The aim is to find the biaxial strain in the (001) plane at which the in-plane stress of Hg4Se3S (P-43m) reaches -0.576 GPa, to within 0.090 GPa. This is answered with PBE+D3(BJ) calculations in CP2K. The set of permitted settings is limited to -2.4, -1.2, +1.2 and +2.4 %, and any run must use one of these.

Starting at +2.4 % yields 0.704 GPa. It is known that more stretching needs more tensile stress. With the present value too high, the search therefore moves to -1.2 %, which returns -0.390 GPa. The change was in the right direction but too small. A run further along, at -2.4 %, gives -0.825 GPa. The target of -0.576 GPa falls between the results for -2.4 % and -1.2 %, two neighbouring settings, and outside the tolerance of both. The search therefore closes with no setting found. The nearest result is -0.390 GPa, from -1.2 %, and a straight-line estimate places the target at about -1.7 %.